Out of 9 sheets that contain boron, which has an ionisation energy of 5.006 eV, within 0.050 eV? I computed candidates one after another with LDA in GPAW 26.7.0.

Previous calculations provide the band gap for each candidate, listed below.

```
candidate          form  band gap (eV)
B3P2N      single layer            0.8
BN             2 layers            4.3
BSb        single layer            0.3
Al3BN4     single layer            3.0
B2PN       single layer            1.6
BP             3 layers            0.6
BAs        single layer            0.7
AlBN2      single layer            3.3
AlB3N4     single layer            4.2
```

For sheets that contain boron, previous calculations show band gap and ionisation energy mostly rising together: a larger band gap, a higher ionisation energy. The choice follows from that. First candidate BSb, result 4.695 eV. Too low. A larger band gap should help, so the next candidate is B3P2N, with a band gap of 0.8 eV. It gives 4.539 eV. The result of B3P2N moved away from the target, so the band gap is only part of the picture. As the value fell short of the target, B2PN, whose band gap is larger at 1.6 eV, was calculated next and gave 4.981 eV. So this one matches 5.006 eV, and the search ends here.